## A search among crystals of space group P3m1 for a given maximum zone-centre phonon frequency without LO shift

To identify which of 12 crystals of space group P3m1 has a maximum zone-centre phonon frequency without LO shift of 744.32 cm⁻¹, within 20.00 cm⁻¹, candidates are calculated singly with PBEsol in Quantum ESPRESSO.

Previously calculated values of bulk modulus are as follows.

```
candidate   bulk modulus (GPa)
MgZnHgS3                    64
ZnHgS2                      66
YAgS2                       73
AlGaIn2Sb4                  47
ZnCdHgS3                    65
Al2SbAs                     61
TiWC                       259
AlGa2As2P                   76
AlBPN                      171
GaInN2                     155
Al2AsP                      79
TiZnN2                     215
```

Among crystals of space group P3m1, those with a higher bulk modulus have mostly had a higher maximum zone-centre phonon frequency without LO shift in earlier results, and the search uses this as a guide. Candidate 1 is ZnCdHgS3, and the result is 322.94 cm⁻¹. This is below the target, so the next candidate has a higher bulk modulus: AlBPN, with a bulk modulus of 171 GPa. It gives 852.47 cm⁻¹. From a straight line through the last two results, the target corresponds to a bulk modulus of about 149 GPa. The nearest candidate left is GaInN2, with 155 GPa. It gives 647.01 cm⁻¹. Outcome of the screening: no match. Expected range of bulk modulus, from the results and the search rule: 155 GPa to 171 GPa. Untried candidates in that range: none. Closest computed value: 647.01 cm⁻¹, for GaInN2.